The mean nearest-neighbour distance of TaNb2VO10 (Pm) as a function of pressure: work so far

The question for TaNb2VO10 (Pm) is at which pressure its mean nearest-neighbour distance reaches 1.8356 Å, within 0.0007 Å. We answer it with PBE+U calculations in SIESTA 5.4.2. The calculations can be done at 0, 4, 8 and 12 GPa and at no other settings.

The search begins at 12 GPa, with a result of 1.8216 Å. Our current value was too low. Physics helps here: pressure usually brings the atoms closer together. That fixes the side of the next setting, 4 GPa, and the run there gave 1.8322 Å. Drawing a straight line through the last two results puts the target at roughly 1.4 GPa. The next run was therefore at 0 GPa, the nearest available setting, and gives 1.8354 Å. That meets the target of 1.8356 Å within the tolerance, which ends the search after three runs.